The target is a band gap of 2.09 eV, within 0.20 eV, and the candidates are 10 crystals of space group Ibam. Calculations with r2SCAN+D3(BJ) in VASP are run for one of them at a time.

Earlier calculations give the volume per atom of each candidate, as listed below.

| candidate | volume per atom (Å³) |
|---|---|
| SiSe2 | 27.99 |
| SnSe2 | 32.82 |
| SiS2 | 24.16 |
| GeSe2 | 29.10 |
| SnS2 | 29.02 |
| SiTe2 | 34.71 |
| BeBr2 | 26.40 |
| BeI2 | 34.47 |
| BeCl2 | 21.61 |
| GeS2 | 25.66 |

Earlier results for crystals of space group Ibam show that those with a larger volume per atom mostly have a smaller band gap, and this guides the choice. The search begins with SiTe2, whose band gap turns out to be 0.42 eV. Too low. The next candidate, GeSe2, has a smaller volume per atom of 29.10 Å³ and gives 1.19 eV. A straight line through the last two results puts the target at a volume per atom of about 22.54 Å³. Of the remaining candidates, BeCl2 comes nearest (21.61 Å³), and it gives 7.08 eV. The straight line through the two most recent results meets the target at a volume per atom near 27.96 Å³. So SiSe2 is next, at 27.99 Å³, and it gives 2.06 eV. With this crystal the target of 2.09 eV is met, and the search ends after four runs.